### A target mean nearest-neighbour distance among crystals that contain lutetium

The aim is to find, among 11 crystals that contain lutetium, one with a mean nearest-neighbour distance of 2.197 Å, within a tolerance of 0.040 Å. The calculations use r2SCAN in VASP and are done one candidate at a time.

The table below gives the mean atomic mass of every candidate, which is known beforehand.

| candidate | mean atomic mass (u) |
|---|---|
| LuTaO4 (C2/m) | 69.99 |
| LuAsO3 (R-3c) | 59.58 |
| LuYRu6C4 (P6/mmm) | 76.53 |
| Lu2O3 (R-3c) | 79.59 |
| LuC2 (I4/mmm) | 66.33 |
| LuPb2AsO6 (P4/mmm) | 76.03 |
| Lu2Ga8Co (P4/mmm) | 87.88 |
| LuCo5 (P6/mmm) | 78.27 |
| La2LuAlO6 (P4/mmm) | 57.58 |
| Lu2Pd2Si (P4/mbm) | 118.17 |
| LuScSi2O7 (C2) | 35.28 |

We rely on a trend seen in earlier results for crystals that contain lutetium. Those with a higher mean atomic mass mostly have a larger mean nearest-neighbour distance.

The first candidate is LuC2, whose mean nearest-neighbour distance comes out at 1.656 Å.

The value lies below the target. The next candidate, Lu2O3, has a higher mean atomic mass of 79.59 u and yields 2.190 Å.

This crystal is the one the search was for. It took two runs to find it.